### Tuning the band gap of ZrS2 (CdI2 type) by number of layers

The question was at which number of layers the band gap of ZrS2 (CdI2 type) reaches 1.29 eV, within 0.01 eV. We answered it with r2SCAN+D3(BJ) calculations in VASP. Runs were only possible at 1, 2, 3 and 5 layers.

We started at 1 layer, which gave 1.54 eV.

After the first run at the end of the range gave too high a value, the only settings left were on one side of it. We ran 2 layers next. The result was 1.46 eV.

The last step went the right way but not far enough, so the next run was at 5 layers, further on. It gave 1.29 eV.

This was close enough to 1.29 eV, which ended the search after three runs.